Which of 12 crystals that contain germanium has an effective hole mass of 1.55 mₑ, within 0.05 mₑ? To find out, the effective hole mass was calculated for one candidate after another with LDA in CP2K.

The following table shows the band gap of each candidate, which was obtained in earlier calculations.

```
candidate    structure  band gap (eV)
SiGe2SnO8         C2/m            2.0
ZrSi2GeN4O2         P1            3.3
Si5GeC6           P31m            2.3
ZrTiGe2O6         I4mm            1.4
GeSnO2            P4mm            0.4
Si14GeSn         P-4m2            0.3
ZnGe2O3           C2/m            1.9
ZrGe3O8           C2/m            2.1
Si7Ge5            P3m1            0.4
Al2GeSe          I-42d            1.2
SiGe5             P2_1            0.7
SiGeS4           P-4m2            1.1
```

The choice of candidates was guided by earlier results for crystals that contain germanium, in which a larger band gap is mostly accompanied by a larger effective hole mass.

I began with ZrTiGe2O6, which gives 0.60 mₑ.

The value is below the target, so the next candidate has a larger band gap. This is ZrSi2GeN4O2 (3.3 eV), which gives 1.52 mₑ.

This lies close enough to the target of 1.55 mₑ, so the search ended with this crystal after two runs.